## Finding the strain along [010] under uniaxial stress at which V2ZnO6 (C2/m) reaches a given density

We wish to determine the strain along [010] under uniaxial stress for which V2ZnO6 (C2/m) has a density of 4.413 g/cm³, allowing a tolerance of 0.004 g/cm³. Each trial is a calculation with r2SCAN, carried out in VASP. Only the settings -3.6, -2.4, -1.2 and 0 % may be used for runs. Intermediate values are not accessible.

The first run, at 0 %, gives 4.431 g/cm³. The first run was made at the extreme setting, and the value obtained is too high. Only settings on one side remain, so -1.2 % is taken next. It gives 4.420 g/cm³. A linear estimate from the last two results places the target near -2.0 %. We therefore run at -2.4 %, the nearest setting available, and obtain 4.411 g/cm³. This value is close enough to 4.413 g/cm³, and the search is complete after three runs.